Using VASP with PBEsol, we look for the strain along [001] under uniaxial stress at which the uniaxial stress of K2PtCl4 (P4/mmm) comes to 0.30 GPa, to within 0.03 GPa. Sampling is restricted to -1.5, -0.75, +0.75 and +1.5 %, with nothing in between.

With -1.5 % as the starting point, the value is -0.31 GPa. So far the result is too low. Because more stretching needs more tensile stress, the search turns to +0.75 %. The run there gives 0.15 GPa. From the last two results, a straight line suggests roughly +1.48 %. The nearest choice is +1.5 %, which gives 0.30 GPa. After three runs, +1.5 % gives 0.30 GPa, which meets the target of 0.30 GPa.